Target: a mean nearest-neighbour distance of 2.479 Å for Si11Sn (C222), to within 0.001 Å, by varying the biaxial strain in the (001) plane. Calculations were done with PBEsol in GPAW. Calculations can only be run at the following settings: -1.6, -0.8, 0, +0.8 and +1.6 %.

A first calculation at +0.8 % yields 2.502 Å. So far the result is too high, and stretching a crystal usually moves its atoms apart. That points to 0 %, which gives 2.494 Å.

From the last two runs, a linear estimate gives roughly -1.50 %. The run at -1.6 %, the closest available, yields 2.479 Å. That meets the tolerance, and the search finishes after three runs.